SiSe2 (Ibam) with the biaxial strain in the (001) plane varied to match a required minimum direct gap

Using r2SCAN+D3(BJ) in VASP 6.6.1, we searched for the biaxial strain in the (001) plane at which the minimum direct gap of SiSe2 (Ibam) equalled 2.222 eV within 0.008 eV. The available settings were -3, -1.5, 0, +1.5 and +3 %, and no calculations were made between or beyond them.

Starting at 0 %, we found 2.288 eV. The value was too high. Since one run could not tell us the direction, we tried −1.5 % next and obtained 2.254 eV. From the last two runs, a linear estimate put the target at about −2.9 %. The nearest setting we could use was −3 %. It gave 2.223 eV. This was within the tolerance of the target, and the search ended after three runs.